ZrS (P4/nmm): setting the mean nearest-neighbour distance by varying the biaxial strain in the (001) plane

The question is at which biaxial strain in the (001) plane the mean nearest-neighbour distance of ZrS (P4/nmm) reaches 2.6006 Å, within 0.0007 Å. This is answered by calculations with rev-vdW-DF2 in CP2K. Only a fixed set of settings can be used for the runs, namely -2.25, -1.5, -0.75 and 0 %.

At -0.75 %, a value of 2.6095 Å is obtained.

The value so far is too high. Since stretching a crystal usually moves its atoms apart, the next run uses -1.5 %, which gives 2.6006 Å.

The result is close enough to the target of 2.6006 Å, and two runs were needed in total.